At which share of O replaced by S does the volume per atom of WO3 (ReO3 type) reach 17.279 Å³, within 0.600 Å³? r2SCAN calculations in VASP 6.6.1 answer this. The set of possible settings consists of 0, 33.3, 66.7, 83.3 and 100 % and nothing in between.

We start at 100 % and obtain 25.320 Å³. We start at the end of the available settings, and the value comes out too high. The remaining settings all lie on one side, so we take 66.7 % next and find 20.804 Å³. A straight line through the last two runs reaches the target at about 41 %. The nearest available setting, 33.3 %, gives 17.041 Å³. That is close enough to the target 17.279 Å³, and the search ends. It takes three runs in total.